## Finding the biaxial strain in the (11-20) plane that gives TiRu6Mo (P-6m2) a chosen strain normal to the plane

We want to know the biaxial strain in the (11-20) plane at which TiRu6Mo (P-6m2) has a strain normal to the plane of 1.8 %, to within 0.2 %. The runs below were done with PBEsol in VASP 6.6.1. Results can be looked up for the settings -1.6, -0.8, +0.8 and +1.6 %, but not for any intermediate setting.

At -0.8 %, the first run gives 0.8 %.
We know that a crystal that is stretched in a plane usually gets thinner across it. With the value too low, the next run uses -1.6 % and gives 1.7 %.
This meets the target within the tolerance. In total the search took two runs.